Which of 10 crystals of space group Fmmm has a density of 2.765 g/cm³, within 0.400 g/cm³? To find out, we calculate the density of one candidate after another with PBEsol in GPAW 26.7.0.

To guide the choice, the table below gives the known mean atomic mass of every candidate.

```
candidate      mean atomic mass (u)
Rb2K2AlGa3H16                    21
CsAuICl2                        106
Sc2PCl                           39
CoPdB                            59
CoNiB                            43
In2Sn2IBrO6                      64
AlTlCu                           98
CoPtB                            88
Ti8Si7Ge                         41
Ta2Mo                           153
```

Since earlier results for crystals of space group Fmmm show that a higher mean atomic mass mostly goes with a higher density, the mean atomic mass serves as a guide in this search.

A first calculation, for Ta2Mo, yields 15.060 g/cm³.

Since the value is too high, the next candidate is Sc2PCl, with a lower mean atomic mass of 39 u. Its result is 3.362 g/cm³.

The result lies above the target. We therefore move to a lower mean atomic mass and calculate Rb2K2AlGa3H16 (21 u), which yields 2.873 g/cm³.

The search is complete after three runs, with this crystal as the result.